**Locating a target density among crystals of three elements**

For a set of 16 crystals of three elements, a candidate with a density of 4.43 g/cm³, within 0.20 g/cm³, was sought. The calculations were performed with GPAW and r2SCAN+D3(BJ), one candidate at a time. Values of the mean atomic mass, available for all candidates beforehand, are collected below.

```
candidate                   mean atomic mass (u)
Ti2CS2 (I4/mmm)                             34.4
RbLiSe (P4/nmm)                             57.1
CsPbCl3 (cubic perovskite)                  89.3
AlB3Sb4 (Pmm2)                              68.3
Al4AsP3 (P3m1)                              34.5
HfMoS4 (P-6m2)                              67.1
MgTiS3 (P4mm)                               33.7
AlIn3As4 (Pmm2)                             83.9
Ga3SbAs2 (P3m1)                             80.1
W2Se3S (Cm)                                106.1
Ga2TeSe (Cm)                                86.5
ReWS4 (P2_1/m)                              83.0
Al3BN4 (P-43m)                              18.5
CaCd2P2 (P-3m1)                             65.4
Ga2SeS (C2/m)                               62.6
BeCd2Se3 (P3m1)                             78.5
```

For crystals of three elements, earlier results indicate that the density is mostly higher when the mean atomic mass is higher. This relation was applied in selecting the candidates.

The search was started with Ti2CS2, giving 3.30 g/cm³.

The value being below the target, the next candidate was RbLiSe, which has a higher mean atomic mass (57.1 u). It gave 3.67 g/cm³.

According to a linear estimate, the target corresponded to a mean atomic mass of about 103.7 u. The next candidate was W2Se3S (106.1 u), which gave 8.84 g/cm³.

Fitting a straight line to the last two results pointed to a mean atomic mass of about 64.3 u. Next was CaCd2P2, with 65.4 u, the nearest available. Result: 4.94 g/cm³.

A straight line through the last two results put the target at a mean atomic mass of about 60.1 u. Of the candidates left, Ga2SeS came nearest, at 62.6 u, and gave 4.50 g/cm³.

This crystal is therefore the one that was sought, and the search was ended.